We want to know the biaxial strain in the (001) plane for which the mean nearest-neighbour distance of Mg4ZnCdO6 (Pm) comes to 2.1249 Å within 0.0010 Å. Calculations with MACE-MPA-0, carried out in MACE, will tell us. The calculations in this exercise can only be run at the following settings: -1, -0.5, 0, +0.5 and +1 %.

Our first run is at -1 %, and it comes out at 2.1222 Å.

Our current result is too low, and we know that stretching a crystal usually moves its atoms apart. This tells us which side of the range to search, and the next run, with -0.5 %, gives 2.1271 Å. At this point the search stops without success: the settings -1 % and -0.5 % are adjacent, their results bracket the target of 2.1249 Å, and both lie outside the tolerance. The nearest result belongs to -0.5 % and is 2.1271 Å. A straight line through the two points crosses the target near -0.72 %.